The ionisation energy of 12 films that contain gallium is not yet known. One with 9.9 eV, within 0.1 eV, is wanted. They are calculated one at a time with HSE06@PBE in GPAW. All calculations start from structures relaxed with PBE.

Earlier calculations provide the band gap of every candidate. The table shows them.

```
candidate,crystal structure,film,band gap (eV)
Ga3AlAs4(010),Cm,8.2 Å,1.7
GaInTeSe(100),C2,4.2 Å,1.9
LiGaS2(110),I-42d,4.0 Å,4.1
GaBPN(11-20),R3m,4.8 Å,1.4
GaInN2(010),Pmc2_1,17.7 Å,1.3
Al2GaP3(11-20),P3m1,3.9 Å,2.9
Ga2AsP(11-20),P3m1,7.9 Å,2.2
GaAlN2(100),Pca2_1,13.7 Å,3.4
GaPO4(100),I-4,7.5 Å,4.8
GaPSe4(100),I-4,9.0 Å,2.1
AlGaO3(100),C2/m,6.0 Å,4.8
Ga2S3(11-20),R-3c,9.3 Å,1.5
```

In films that contain gallium, band gap and ionisation energy mostly rise together, according to earlier results. So a larger band gap points to a higher ionisation energy. This guides the choice.

The search starts with GaInN2(010). The result is 5.9 eV.

This is below the target. A candidate with a larger band gap is needed, and GaPO4(100) (4.8 eV) is chosen. It gives 9.8 eV.

GaPO4(100) meets the target with 9.8 eV. That took two runs.